**Searching crystals that contain sulfur for a target Fermi velocity**

In this example we search 10 crystals that contain sulfur for a Fermi velocity of 4.658 ×10⁵ m/s, allowing 0.200 ×10⁵ m/s, and we calculate the Fermi velocity of one candidate at a time with LDA in Quantum ESPRESSO. All crystal structures had first been relaxed with rev-vdW-DF2, and the calculations were then carried out on those structures.

As a guide, the following table gives the known mean atomic mass of each candidate.

\begin{tabular}{lr}
\hline
candidate & mean atomic mass (u) \\
\hline
CrS2 (CdI2 type) & 38.7 \\
VS2 (CdI2 type) & 38.4 \\
ZnSnS2 (P4mm) & 62.1 \\
WS2 (CdI2 type) & 82.7 \\
HgPbS2 (Amm2) & 118.0 \\
HgS (Cmcm) & 116.3 \\
TiSeS (P3m1) & 53.0 \\
Hg2SeS (Amm2) & 128.1 \\
HgSnS2 (P4mm) & 95.9 \\
Fe2SeS (P4mm) & 55.7 \\
\hline
\end{tabular}

Earlier results for crystals that contain sulfur show that those with a higher mean atomic mass mostly have a higher Fermi velocity, and this guides our choice among the candidates.

The first candidate is HgSnS2, and the calculation gives a Fermi velocity of 8.578 ×10⁵ m/s.

As the last result is too high, we pick VS2, whose mean atomic mass of 38.4 u is lower, and find 3.241 ×10⁵ m/s.

If we draw a straight line through the last two results, the target falls at a mean atomic mass of roughly 53.7 u. The closest remaining candidate is TiSeS, at 53.0 u, which yields 3.560 ×10⁵ m/s.

To raise the result, a candidate with a higher mean atomic mass is selected: ZnSnS2 (62.1 u), giving 4.326 ×10⁵ m/s.

Since the value is too low, the search turns to a higher mean atomic mass, choosing WS2 (CdI2 type) (82.7 u). It gives 4.439 ×10⁵ m/s.

At this point the search can go no further. The rule we have followed, together with what the calculations have shown, puts the mean atomic mass of the wanted crystal somewhere between 82.7 u and 95.9 u, yet none of the remaining candidates lies there. Of everything computed in the five runs, the value for WS2 (CdI2 type) came closest, at 4.439 ×10⁵ m/s.